### Screening crystals that contain mercury by their Young's modulus

This section shows how to search a set of 17 crystals that contain mercury for a Young's modulus of 46.69 GPa, within 3.00 GPa. The Young's modulus of each candidate is calculated in turn with SevenNet-0 in SevenNet.

The following table gives the formation energy for every candidate. These values were obtained in earlier calculations.

```json
[
  {"candidate": "MgHgBi (P4/nmm)", "formation energy (eV/atom)": -0.1090},
  {"candidate": "Mg3HgSe2S2 (P3m1)", "formation energy (eV/atom)": -1.0113},
  {"candidate": "Li4HgGeO4 (C2/m)", "formation energy (eV/atom)": -1.3556},
  {"candidate": "Mg2Hg3SeS4 (R3m)", "formation energy (eV/atom)": -0.6048},
  {"candidate": "CdHgS2 (P3m1)", "formation energy (eV/atom)": -0.3803},
  {"candidate": "Zr4Cu4HgGe (Cmmm)", "formation energy (eV/atom)": -0.3054},
  {"candidate": "CoHgPb4 (I422)", "formation energy (eV/atom)": 0.2051},
  {"candidate": "Zn2Hg2Te3Se (Pmm2)", "formation energy (eV/atom)": -0.3527},
  {"candidate": "MgHg2Te2S (Imm2)", "formation energy (eV/atom)": -0.4623},
  {"candidate": "TiHg4GeSe8 (C2)", "formation energy (eV/atom)": -0.3877},
  {"candidate": "CaHgSO (P6_3mc)", "formation energy (eV/atom)": -1.4052},
  {"candidate": "MgHg5Se3S3 (P3m1)", "formation energy (eV/atom)": -0.3644},
  {"candidate": "ZnHg2PbTe4 (Pmm2)", "formation energy (eV/atom)": -0.2897},
  {"candidate": "Mg7HgTe2S6 (P3m1)", "formation energy (eV/atom)": -1.0850},
  {"candidate": "Au2HgSiTe3S (Cm)", "formation energy (eV/atom)": -0.1702},
  {"candidate": "ZnCd2HgS4 (Cm)", "formation energy (eV/atom)": -0.5400},
  {"candidate": "FeHgPt2 (P4/mmm)", "formation energy (eV/atom)": 0.0229}
]
```

To choose among the candidates, we can draw on earlier results for crystals that contain mercury. In these, crystals with a higher formation energy mostly have a lower Young's modulus.

Our starting candidate is Mg2Hg3SeS4, whose Young's modulus is found to be 36.19 GPa. The result lies below the target. We therefore turn to Mg3HgSe2S2, which has a lower formation energy of −1.0113 eV/atom, and obtain 41.42 GPa. This is too low, so we next choose a crystal with a lower formation energy: Mg7HgTe2S6, whose formation energy is −1.0850 eV/atom. It gives 43.73 GPa. This crystal meets the target within the tolerance, which concludes the search.